For GaAlN2 (P3m1), the biaxial strain in the (0001) plane was sought at which the density equals 4.515 g/cm³, within 0.010 g/cm³. The answer was obtained from PET-OMat-S calculations in UPET. The settings at which runs are possible are limited to -1.6, -0.8, 0, +0.8 and +1.6 %.

At 0 %, the first run gave 4.629 g/cm³. Because the result so far was too high and stretching a crystal usually lowers its density, +0.8 % was chosen next. It gave 4.572 g/cm³. By a linear estimate through the last two runs, about +1.60 % would be needed. At +1.6 %, the nearest setting available, 4.517 g/cm³ was obtained. The tolerance is met by this value, so the search was concluded.